### Screening crystals that contain copper for a specified longitudinal speed of sound

Sought: one of 9 crystals that contain copper with a longitudinal speed of sound of 3.658 km/s, within 0.030 km/s. Candidates are calculated one at a time with EAM in LAMMPS 22 Jul 2025.

Known mean atomic mass of the candidates:

| candidate | structure | mean atomic mass (u) |
|---|---|---|
| NiCu4 | R-3m | 63 |
| CoCu2Ag2 | R3m | 80 |
| Al2Cu3Ag | P3m1 | 59 |
| Al2Ni2Cu3Ag3 | Pm | 69 |
| NiCu4 | C2/m | 63 |
| CuPd3 | Cmmm | 96 |
| Cu2AgAu | P4/mmm | 108 |
| Co5Cu | Cm | 60 |
| CoCuPd | P-3m1 | 76 |

Earlier results for crystals that contain copper show that a higher mean atomic mass mostly goes with a lower longitudinal speed of sound. This guides the choice of candidates. The first candidate is CuPd3, with a longitudinal speed of sound of 4.678 km/s. This is too high, so the next candidate has a higher mean atomic mass: Cu2AgAu, with 108 u. It gives 3.646 km/s. The result is within the tolerance. This crystal is the one sought, found after two runs.